Calculations with r2SCAN, run in GPAW, are used to locate the biaxial strain in the (001) plane at which the volume per atom of Ba2TiSnO6 (P4/mmm) comes to 13.77 Å³, with a tolerance of 0.04 Å³. Calculations are available at -1, 0, +1 and +2 % and at no other settings.

The first run, at 0 %, gives 13.48 Å³.
The value so far is too low. Since stretching a crystal usually gives it more volume, the next setting is +1 %, which gives 13.66 Å³.
Drawing a straight line through the two latest points, one expects the target at roughly +1.6 %. At +2 %, the nearest setting available, the calculation gives 13.84 Å³.
The neighbouring settings +1 % and +2 % bracket the target of 13.77 Å³, yet neither result lies within the tolerance. The closer of the two is +2 %, with 13.84 Å³. A straight line between the two results reaches the target at about +1.6 %.